At which biaxial strain in the (001) plane does the volume per atom of TaNbN2 (Imm2) reach 10.932 Å³, within 0.050 Å³? This is answered here by calculations with LDA in SIESTA 5.4.2. For reference, the available settings are -3, -1.5, 0, +1.5 and +3 %, and no others.

A first run is made at 0 %. The result is 10.470 Å³.

It is known that stretching a crystal usually gives it more volume. With the current value too low, the next setting to try is +1.5 %, which yields 10.710 Å³.

A linear estimate from the last two runs puts the target near +2.9 %. The closest setting that can be used is +3 %, and it gives 10.954 Å³.

The search is complete: +3 % gives 10.954 Å³, within the tolerance.

The following table gathers these runs in the sequence in which they were performed.

\begin{tabular}{lr}
\hline
strain (\%) & volume per atom (Å³) \\
\hline
0 & 10.470 \\
1.5 & 10.710 \\
3 & 10.954 \\
\hline
\end{tabular}